The search concerned 9 films with (100) faces. An ionisation energy of 6.1 eV, with a tolerance of 0.1 eV, was to be found, and the candidates were calculated one at a time at the optB88-vdW level with SIESTA 5.4.2. Prior to these calculations, the structures were relaxed with r2SCAN.

For each candidate, the band gap was determined in earlier calculations. These values are listed in the following table.

```
candidate           crystal structure             film  band gap (eV)
AlIn2As3(100)                   I-4m2           10.5 Å           0.93
AlGa4As5(100)                    Imm2            8.1 Å           1.18
Sr2TiSnO6(100)                 P4/mbm            8.5 Å           2.20
YClO(100)                      P4/nmm            7.7 Å           4.50
AlGa2Sb3(100)                    Imm2            4.3 Å           1.18
LiC(100)                         Immm            9.1 Å           3.36
Mg2Cd2HgTeSe4(100)                 C2            4.8 Å           1.40
Ge(100)                      P4_32_12  5.9 Å, H-capped           1.42
LaZnSbO(100)                   P4/nmm            6.3 Å           0.28
```

For films with (100) faces, it was found earlier that the ionisation energy is mostly higher where the band gap is larger. This trend is used in selecting candidates.

The first candidate was Ge(100), for which an ionisation energy of 5.3 eV was obtained. The value falls short of the target. Accordingly, Sr2TiSnO6(100), whose band gap is larger at 2.20 eV, was calculated next and yielded 6.1 eV. This crystal meets the tolerance and is recorded as the result of the search, which required two runs.